Target: mean nearest-neighbour distance of NaFeSn2O6 (C2/c) equal to 2.0355 Å (tolerance 0.0009 Å). Varied: biaxial strain in the (001) plane. Method: MACE-MPA-0, MACE. The permitted settings are -1.6, -0.8, 0, +0.8 and +1.6 %. No other values can be requested.

Run 1: 0 %, result 2.0395 Å. Value so far: too high. Physically, stretching a crystal usually moves its atoms apart. The search therefore moves to -1.6 %, with the result 2.0309 Å. Fitting a straight line to the last two results puts the target near -0.74 %. The run at -0.8 %, the closest available setting, gives 2.0350 Å. The result matches 2.0355 Å within the tolerance. The search ends after three runs.